Picking a crystal by its formation energy from among crystals of space group Fd-3m

Among 13 crystals of space group Fd-3m, I looked for a formation energy of 0.811 eV/atom to within 0.100 eV/atom, calculating one candidate at a time with PBE in GPAW 26.7.0.

I started from earlier calculations, which provide the volume per atom of every candidate, as listed below.

```
candidate,volume per atom (Å³)
CsSb2Se6,34.735
CsW2O6,15.746
KSbP2,47.191
Sn3N4,13.523
MnO2,11.336
Y2Zr2O7,13.237
MnSe2,21.701
Ti2C,13.408
AlH3,11.564
TiCrC2,9.280
NaSbP2,46.912
KFe2S6,20.911
AgO2,15.768
```

Earlier results for crystals of space group Fd-3m show that those with a larger volume per atom mostly have a higher formation energy, and I used this to guide my choice. The first candidate is Ti2C, and its formation energy comes out as −0.697 eV/atom. The result is below the target, so I picked MnSe2, whose volume per atom is larger at 21.701 Å³. It gives −0.468 eV/atom. Falling short of the target, I turned to a crystal with a larger volume per atom, NaSbP2 at 46.912 Å³. It gives 0.810 eV/atom. That meets the target of 0.811 eV/atom, so this crystal is the one.